This section looks for a substitution energy of 0.80 eV among 12 silicon-doped crystals that contain copper, with a tolerance of 0.08 eV. Calculations use PET-OMAD-S in UPET 0.3.1 and are done one by one. Earlier calculations give the change in volume per atom for each candidate. These values are listed below.

```
candidate   crystal structure                      defect  change in volume (%)
Cu4SbAs                  P4mm  Si-doped, cell of 24 atoms                −0.928
Cu2HgGeS4              Pmn2_1  Si-doped, cell of 32 atoms                −0.883
Al8Cu2PtIr               C222  Si-doped, cell of 36 atoms                −0.441
TiAl4Cu                I4/mmm  Si-doped, cell of 24 atoms                −1.075
Ga2Cu                  P4/mmm  Si-doped, cell of 24 atoms                −0.442
Al4CuRu                  R-3m  Si-doped, cell of 24 atoms                −1.387
TiAlCu2               Heusler  Si-doped, cell of 32 atoms                −0.639
MgAl2Cu                  Cmcm  Si-doped, cell of 32 atoms                −0.716
AlCuPt2                P4/mmm  Si-doped, cell of 32 atoms                −0.235
GaCuSe2                 P-4m2  Si-doped, cell of 32 atoms                −0.188
KCu4As2                  R-3m  Si-doped, cell of 28 atoms                −0.315
InCuTe2                 I-42d  Si-doped, cell of 32 atoms                −1.359
```

Among silicon-doped crystals that contain copper, earlier results link a larger change in volume per atom to a higher substitution energy in most cases. We use this to choose.

1. The search begins with Si-doped KCu4As2. The calculated substitution energy is 0.50 eV.
2. The value is below the target, so we pick a larger change in volume per atom. Si-doped GaCuSe2 has −0.188 % and gives 1.25 eV.
3. A straight line through the last two results puts the target at a change in volume per atom of about −0.264 %. Of those left, Si-doped AlCuPt2 is nearest, with −0.235 %. It gives 0.99 eV.

The search stopped after three runs. According to the results and the search rule, the wanted change in volume per atom lies between −0.315 % and −0.235 %. No untried candidate has a change in volume per atom in this range. The closest result was 0.99 eV, for Si-doped AlCuPt2.